Our question: among 14 gallium-doped crystals, which one has a maximum gap near the Fermi level of 0.44 eV, to within 0.10 eV? Each candidate is calculated separately with r2SCAN in VASP 6.6.1.

The following table collects the distance to the site's neighbours of each candidate from earlier calculations.

```json
[
  {"candidate": "Zn2Cd2SeS3", "crystal structure": "Cm", "defect": "Ga-doped, cell of 32 atoms", "mean distance to neighbours (Å)": 2.45},
  {"candidate": "InAgSe2", "crystal structure": "I-42d", "defect": "Ga-doped, cell of 40 atoms", "mean distance to neighbours (Å)": 2.43},
  {"candidate": "Mg2ZnO3", "crystal structure": "P-3m1", "defect": "Ga-doped, cell of 24 atoms", "mean distance to neighbours (Å)": 2.16},
  {"candidate": "Sr2MnO4", "crystal structure": "I4/mmm", "defect": "Ga-doped, cell of 28 atoms", "mean distance to neighbours (Å)": 1.97},
  {"candidate": "ZnSnO3", "crystal structure": "R-3", "defect": "Ga-doped, cell of 40 atoms", "mean distance to neighbours (Å)": 2.06},
  {"candidate": "Hf3Si3N8", "crystal structure": "C2", "defect": "Ga-doped, cell of 28 atoms", "mean distance to neighbours (Å)": 2.04},
  {"candidate": "CdZnS2", "crystal structure": "P-4m2", "defect": "Ga-doped, cell of 32 atoms", "mean distance to neighbours (Å)": 2.36},
  {"candidate": "Si3Ge", "crystal structure": "P-3m1", "defect": "Ga-doped, cell of 32 atoms", "mean distance to neighbours (Å)": 2.39},
  {"candidate": "AlCdAsSe", "crystal structure": "R3m", "defect": "Ga-doped, cell of 28 atoms", "mean distance to neighbours (Å)": 2.48},
  {"candidate": "RbCdF3", "crystal structure": "cubic perovskite", "defect": "Ga-doped, cell of 35 atoms", "mean distance to neighbours (Å)": 1.93},
  {"candidate": "SiGeSnN4", "crystal structure": "Imma", "defect": "Ga-doped, cell of 28 atoms", "mean distance to neighbours (Å)": 2.06},
  {"candidate": "YSc2InN4", "crystal structure": "Pmmm", "defect": "Ga-doped, cell of 32 atoms", "mean distance to neighbours (Å)": 2.23},
  {"candidate": "SrTiO3", "crystal structure": "cubic perovskite", "defect": "Ga-doped, cell of 40 atoms", "mean distance to neighbours (Å)": 1.98},
  {"candidate": "ScZnInO4", "crystal structure": "R3m", "defect": "Ga-doped, cell of 28 atoms", "mean distance to neighbours (Å)": 1.91}
]
```

For gallium-doped crystals, earlier results suggest that a larger distance to the site's neighbours usually goes with a smaller maximum gap near the Fermi level. This helps us decide which candidate to try. Our first calculation is for Ga-doped Hf3Si3N8, with a result of 2.18 eV. Too high. The next candidate should have a larger distance to the site's neighbours, so we take Ga-doped InAgSe2, at 2.43 Å, and get 0.41 eV. This crystal matches the target closely enough, and the search is complete.